I look for the strain along [100] under uniaxial stress that gives InAlN2 (P-4m2) a minimum direct gap of 0.937 eV, within 0.005 eV. Method: optB88-vdW, run in CP2K 2026.2. Only 0, +1, +2 and +3 % can be computed, so I stay with those.

First run, at 0 %: 1.046 eV. I started at one end of the available settings and the value was too high. Every remaining setting lies on one side. With +1 % the value is 1.010 eV. The last two points, joined by a straight line, put the target near +3.0 %. Closest available: +3 %. It gives 0.936 eV. That is within the tolerance, so I stop here.